Crystals that contain bismuth screened for a given formation energy

Among 13 crystals that contain bismuth, one with a formation energy of -2.87 eV/atom ± 0.10 eV/atom is to be found. PBEsol calculations in VASP are made for one candidate at a time.

Already available for all candidates is the mean atomic mass, as listed below.

```
candidate      structure  mean atomic mass (u)
CsRbAgBiCl6        F-43m                    75
La2AlBiO6          Fm-3m                    61
NiAuSn6Bi2            P2                   139
Ga2BiAs              R3m                   106
Sc2AlBiO6             R3                    42
BaSrBi3Sb3         P-4m2                   152
SrAg4BiAs            R3m                   115
Al2GaBiAs2         I-4m2                    80
CuAuBi            P4/nmm                   156
Mn2Cu2BiAs          P4mm                    87
Ge2Bi2Te3S2           Cm                   112
LiCo4Bi2P         P4/mmm                    86
Li2In4Bi2Se3S         C2                    97
```

Earlier results for crystals that contain bismuth show that those with a higher mean atomic mass mostly have a higher formation energy. This was used to guide the choice of candidates.

The search is started with Ga2BiAs. Its formation energy is found to be -0.06 eV/atom. With the result above the target, Sc2AlBiO6 is calculated next, as its mean atomic mass of 42 u is lower. This yields -2.82 eV/atom. This crystal matches the target of -2.87 eV/atom within the tolerance and is taken as the result of the search.